Here we search for the biaxial strain in the (110) plane that gives Cu2HgGeS4 (I-42m) a volume per atom of 19.64 Å³, with a tolerance of 0.03 Å³, by running MACE-MPA-0+D3(BJ) calculations in MACE 0.3.16. Runs are available at -3, -2, -1 and 0 % and at no other settings.

We start at −3 % and get 19.05 Å³. A value that is too low can be corrected with some basic physics: stretching a crystal usually gives it more volume. So we move to −1 %. This gives 19.46 Å³. A linear estimate from the last two runs points to about −0.1 %. The nearest setting available is 0 %, and there the result is 19.66 Å³. With 19.66 Å³ at 0 %, the target is met, and the search is done after three runs.